The task is to find which of 13 crystals that contain boron has a formation energy of −0.93 eV/atom, within 0.06 eV/atom. The formation energy is calculated for one candidate at a time with r2SCAN in GPAW.

For each candidate, the mean nearest-neighbour distance is available from earlier work and is summarised here.

| candidate | structure | mean nearest-neighbour distance (Å) |
|---|---|---|
| BAs | wurtzite | 2.07 |
| ScAlBN3 | P-3m1 | 1.76 |
| LuB2 | P6/mmm | 2.12 |
| ScB2 | P6/mmm | 2.05 |
| Al2GaBN4 | Pmm2 | 1.81 |
| BP | WC type | 2.19 |
| Al2BN3 | P6_3mc | 1.72 |
| ScAl2B5N8 | Cm | 1.65 |
| SrAl2B2O7 | R32 | 1.55 |
| MoB2 | P6/mmm | 1.96 |
| Al2InBSb2As2 | Amm2 | 2.40 |
| Cr2B | I4/mcm | 2.16 |
| MgGe2B2 | Pnnm | 2.12 |

The choice is guided by a trend seen in earlier results for crystals that contain boron: where the mean nearest-neighbour distance is larger, the formation energy is mostly higher as well.

1. The first calculation, for LuB2, yielded −0.77 eV/atom.
2. The value lies above the target. The next calculation was for ScB2, which has a smaller mean nearest-neighbour distance (2.05 Å), and the result was −0.91 eV/atom.

The result matches the target of −0.93 eV/atom, so this is the crystal that was looked for. The search took two runs.